# Finding the biaxial strain in the (001) plane that gives ZrO2 (P4_2/nmc) the wanted volume per atom

The question is at which biaxial strain in the (001) plane the volume per atom of ZrO2 (P4_2/nmc) reaches 11.968 Å³, within 0.030 Å³. I answer it with optB88-vdW calculations in SIESTA 5.4.2. The settings open to me are 0, +1.2, +2.4 and +3.6 %. Nothing in between can be run.

The first run, at +3.6 %, gives 12.187 Å³. It is known that stretching a crystal usually gives it more volume. The value I have is too high, so I stepped to +2.4 % on the appropriate side and obtained 11.953 Å³. That meets the target within tolerance. I ended the search after two runs.